Among 14 crystals of three elements, one with a maximum zone-centre phonon frequency without LO shift of 454 cm⁻¹, within 20 cm⁻¹, was sought. The maximum zone-centre phonon frequency without LO shift was calculated for one candidate at a time with Quantum ESPRESSO 7.5 at the PBEsol level.

For each candidate, the mean nearest-neighbour distance was determined in earlier calculations. These values are listed in the following table.

```
candidate     structure  mean nearest-neighbour distance (Å)
Sr3CaSe4          Pm-3m                                 3.06
NbInO4            I-4m2                                 2.00
SrMgF4           P4/nmm                                 2.30
Ti2CuAg          P4/mmm                                 2.68
Al2PN              R-3m                                 2.22
Zr2ZnPd          P4/mmm                                 2.86
In2AsN            P-4m2                                 2.33
SrAl2C2           P-3m1                                 2.23
AlGa2N3           I-4m2                                 1.92
LiAlC      half-Heusler                                 2.12
Y2SeO2            P-3m1                                 2.40
AlGa2As3          I-4m2                                 2.45
GaAuO2             R-3m                                 2.02
Cd6SeS5            P3m1                                 2.54
```

The selection is guided by earlier results for crystals of three elements, in which a larger mean nearest-neighbour distance mostly went with a lower maximum zone-centre phonon frequency without LO shift.

NbInO4 was calculated first, yielding a maximum zone-centre phonon frequency without LO shift of 647 cm⁻¹.

The value exceeds the target. Accordingly, In2AsN, whose mean nearest-neighbour distance is larger at 2.33 Å, was calculated next and yielded 403 cm⁻¹.

Drawing a straight line through the previous two results pointed to a mean nearest-neighbour distance of about 2.26 Å. Among those left, SrAl2C2 (2.23 Å) was closest. Its result was 559 cm⁻¹.

A linear estimate from the last two results placed the target at a mean nearest-neighbour distance of about 2.30 Å. The nearest candidate left was SrMgF4 (2.30 Å), which gave 455 cm⁻¹.

This crystal meets the tolerance and is recorded as the result of the search, which required four runs.